Search for the strain along [0001] under uniaxial stress that sets the mean nearest-neighbour distance of KZnAs (P-6m2)

For KZnAs (P-6m2), the strain along [0001] under uniaxial stress is sought at which the mean nearest-neighbour distance equals 2.7945 Å to within 0.0005 Å. Each run uses PET-MAD-S 1.6 in UPET 0.3.1. Calculations are available only at -1.5, -1, -0.5 and 0 %.

The first run, at 0 %, gives 2.7987 Å. Given that stretching a crystal usually moves its atoms apart and that the present value is too high, the next run uses -0.5 %. Its result is 2.7957 Å.

The value moved toward the target without reaching it. A run further on, at -1 %, gives 2.7931 Å. Between the adjacent settings -1 % and -0.5 % the result crosses 2.7945 Å, but neither run is within the tolerance. Of the two, -0.5 % comes closest with 2.7957 Å. Interpolating linearly, the target would be reached near -0.73 %.